Calculations with PBEsol in VASP 6.6.1 tell us at which strain along [010] under uniaxial stress the uniaxial stress of AlGaIn2Sb4 (Pmm2) equals 0.774 GPa within 0.200 GPa. Only the settings -3, -1.5, +1.5 and +3 % are available for a run, and the search stays within them.

At −3 %, the first calculation yields −2.057 GPa.
The current result is too low. Since more stretching needs more tensile stress, the next run moves to +1.5 %, which gives 0.888 GPa.
With this value inside the tolerance, no further run is needed.
The runs suggest, by interpolation, that exactly 0.774 GPa lies at about +1.33 %.